**Dependence of the mean nearest-neighbour distance of AlGaO3 (R32) on the shear strain between [11-20] and [1-100]**

At what shear strain between [11-20] and [1-100] does the mean nearest-neighbour distance of AlGaO3 (R32) come to 1.8839 Å, within 0.0006 Å? To find out, calculations were run with PBEsol in VASP 6.6.1. Calculations are available only at the settings 0, +1.5, +3 and +4.5 %.

The first run, at 0 %, gives 1.8882 Å. First run: extreme setting, value too high. Only the settings on one side remain, so +1.5 % comes next. Result: 1.8843 Å. The result at +1.5 %, 1.8843 Å, agrees with 1.8839 Å within the tolerance, and the search stops after two runs.